Here is our question. At which shear strain between [0001] and [11-20] does the band gap of Al4AsP3 (R3m) reach 1.341 eV, within 0.007 eV? We answer it with PBE calculations in VASP 6.6.1. Only the following settings can be chosen for a run: 0, +1.5, +3 and +4.5 %.

We begin at +4.5 %. The first run gives 1.196 eV. A result that is too low at the outermost setting leaves only one direction open. The subsequent run therefore used +3 %, for which the value was 1.258 eV. Draw a straight line through the last two runs. It reaches the target at about +1.0 %. The nearest available setting is +1.5 %, which gives 1.307 eV. From the last two runs, a linear estimate gives about +0.5 %. The nearest available setting is 0 %. It yields 1.345 eV. The result is close enough to the target of 1.341 eV. We can stop the search now.

Every run we made so far appears in the table below. The runs are listed from first to last.

```
strain (%)  band gap (eV)
4.5                 1.196
3                   1.258
1.5                 1.307
0                   1.345
```